Among 8 films with (010) faces that contain sulfur, a crystal with a minimum direct gap of 1.681 eV is sought, within a tolerance of 0.060 eV. Each candidate is calculated in turn, with r2SCAN in the unnamed plane-wave code.

The table below lists the mean nearest-neighbour distance of the candidates, taken from previous calculations.

| candidate | crystal structure | film | mean nearest-neighbour distance (Å) |
|---|---|---|---|
| Cd4PbS5(010) | C2/m | 3.9 Å | 2.495 |
| KCSN(010) | Pbcm | 16.4 Å | 1.720 |
| In3BiS6(010) | P2_1/m | 5.8 Å | 2.448 |
| Ag2S3(010) | Fdd2 | 12.3 Å | 2.229 |
| InAgS2(010) | Pna2_1 | 4.1 Å | 2.406 |
| ZnCd2Hg2S5(010) | Cm | 4.1 Å | 2.380 |
| Ga10Hg5Se6S4(010) | – | 9 Å, S at the surface | 2.513 |
| ZnCd2Hg3Te3S3(010) | Cm | 13.0 Å | 2.517 |

Among films with (010) faces that contain sulfur, a larger mean nearest-neighbour distance has in earlier results mostly gone with a smaller minimum direct gap, and the selection is made accordingly. First, Ga10Hg5Se6S4(010) was calculated, giving 1.217 eV. The value lies below the target. The next calculation was for InAgS2(010), which has a smaller mean nearest-neighbour distance (2.406 Å), and the result was 2.551 eV. A linear estimate from the last two results placed the target at a mean nearest-neighbour distance of about 2.476 Å. The nearest candidate left was Cd4PbS5(010) (2.495 Å), which gave 2.209 eV. The search ends here without a match. On the results so far and the rule that guided the search, the wanted crystal should have a mean nearest-neighbour distance between 2.495 Å and 2.513 Å, yet none of the untried candidates falls in that range. The closest result was that of Ga10Hg5Se6S4(010), at 1.217 eV.